To identify which of 14 crystals that contain indium had a band gap of 1.120 eV within 0.080 eV, the candidates were calculated individually with LDA in GPAW. Structural relaxation had been carried out separately, with PBE, prior to these calculations. The mean atomic mass of each candidate was already known and is listed in the following table.

| candidate | structure | mean atomic mass (u) |
|---|---|---|
| ScInN2 | C2/m | 47 |
| ScGaIn2O6 | R3 | 44 |
| Al2InAs2P | Imm2 | 58 |
| GaIn2As3 | C222_1 | 87 |
| Ga3In2As2P3 | Cm | 68 |
| BaScInSi2 | Cmmm | 71 |
| In2CdO4 | spinel | 58 |
| GaIn3Te4 | I422 | 116 |
| LiInO | P4/mmm | 46 |
| Al3InAsN3 | P3m1 | 39 |
| Ga5InN6 | Cm | 46 |
| AlGa2InP4 | Pm | 51 |
| Mg2AlGaIn2O8 | Pm | 36 |
| In6PN5 | Cm | 66 |

Earlier results for crystals that contain indium showed that those with a higher mean atomic mass mostly had a smaller band gap, and this guided the choice of candidates.

For Al2InAs2P, the first candidate, the calculated band gap was 0.926 eV. The value lay below the target, so the search moved to a lower mean atomic mass. For AlGa2InP4, with 51 u, the calculation gave 1.104 eV. This crystal matched the target of 1.120 eV, and the search ended after two runs.